# Searching films with (11-20) faces for a given ionisation energy

The aim is to find, among 10 films with (11-20) faces, one with an ionisation energy of 5.8 eV, within 0.1 eV. Candidates are calculated one by one with PBE in Quantum ESPRESSO. Each candidate's band gap is already known from earlier calculations, as listed below.

| candidate | crystal structure | film | band gap (eV) |
|---|---|---|---|
| AlInO3(11-20) | R3m | 9.8 Å | 1.3 |
| Al2SbAs(11-20) | R3m | 8.5 Å | 0.9 |
| Ge(11-20) | P6_3/mmc | 12.2 Å, H-capped | 0.9 |
| Si2Ge(11-20) | P3m1 | 7.9 Å, H-capped | 1.3 |
| Si2GeSn(11-20) | R3m | 8.2 Å, H-capped | 1.1 |
| ZnCdO2(11-20) | P3m1 | 3.4 Å | 1.5 |
| Ga3SbAs2(11-20) | P3m1 | 4.2 Å | 1.3 |
| AlGa2SbAs2(11-20) | P3m1 | 10.4 Å | 0.7 |
| Al2AsP(11-20) | P3m1 | 5.9 Å | 1.1 |
| BaCd2TeC(11-20) | P3m1 | 6.6 Å | 0.7 |

For films with (11-20) faces, earlier results link a larger band gap to a higher ionisation energy in most cases, which helps pick the next candidate.

For Al2AsP(11-20), the first candidate, the ionisation energy comes out as 5.6 eV. Since the value is too low, AlInO3(11-20) is tried next for its larger band gap of 1.3 eV. It gives 5.7 eV. This is the crystal that was looked for, so the search ends.